The mean nearest-neighbour distance of Nb2CN (Pm) was to be brought to 2.141 Å, within 0.002 Å, by choosing the biaxial strain in the (100) plane. Each run used PBEsol in the unnamed code. Runs were possible only at -3, -2, -1 and 0 %.

The first run, at -1 %, gave 2.172 Å.
The value so far was too high. Since stretching a crystal usually moves its atoms apart, the next run used -2 %, which gave 2.158 Å.
A straight line through the two latest runs gave about -3.2 % for the target, so the next run was at -3 %, the closest available. It gave 2.141 Å.
This was close enough to 2.141 Å to end the search. In total it took three runs.